Which share of As replaced by Sb brings the density of KMgAs (P4/nmm) to 3.39 g/cm³, within 0.02 g/cm³? LDA calculations in SIESTA give the answer. Runs are possible only at 0, 25, 50, 75 and 100 %.

Starting at 0 % gives 3.03 g/cm³.

The opening run took the outermost setting and fell short of the target. This leaves a single direction open. Moving to 50 % gives 3.23 g/cm³.

From the last two runs, a straight line points to about 90 %. Running at the nearest setting, 100 %, gives 3.43 g/cm³.

Since the results at 50 % and 100 % bracket the target, 75 % is tried next and gives 3.34 g/cm³.

Between the neighbouring settings 75 % and 100 % the result crosses the target 3.39 g/cm³, yet both miss the tolerance. 100 % is the closest, at 3.43 g/cm³, and a straight line between the two results meets the target at roughly 89 %.